The task was to find the pressure that brought the band gap of GaCuO2 (R-3m) to 1.155 eV, within 0.010 eV. Each run was a PBEsol calculation done in FLEUR. We restricted ourselves to 0, 2.5, 5 and 10 GPa, because no calculations could be carried out at any other setting.

Our first run was at 2.5 GPa. It gave 0.981 eV.

We were below the target and did not yet know the direction, so we tested 10 GPa. The result was 1.152 eV.

That was close enough, and the search ended here.